Which of 12 crystals that contain titanium has a density of states at the Fermi level of 1.4 states/eV per atom, within 0.1 states/eV per atom? We calculate the density of states at the Fermi level candidate by candidate with PBEsol in SIESTA 5.4.2. Each candidate comes with a known mean atomic mass, as listed here:

| candidate | structure | mean atomic mass (u) |
|---|---|---|
| TiTa | R-3m | 114.41 |
| MgTiTlAg | F-43m | 96.11 |
| ZrTiGe | Cmcm | 70.57 |
| TiTa | P3m1 | 114.41 |
| TiTa | CsCl type | 114.41 |
| TiNbGe2 | Amm2 | 71.51 |
| TiV | Cmmm | 49.40 |
| TiSi | rock salt | 37.98 |
| TiTaAl4Ni2 | Pmm2 | 56.77 |
| La2TiCoO6 | Fm-3m | 48.06 |
| TiSi2 | Fddd | 34.68 |
| LaTiO3 | P3m1 | 46.95 |

Among crystals that contain titanium, a higher mean atomic mass mostly goes with a higher density of states at the Fermi level, according to earlier results. We use this to pick the next candidate. For MgTiTlAg, the first candidate, we obtain a density of states at the Fermi level of 0.6 states/eV per atom. Too low. Next comes TiTa (R-3m), with a higher mean atomic mass of 114.41 u. We obtain 1.5 states/eV per atom. This crystal is the one the search looks for, and the search ends after two runs.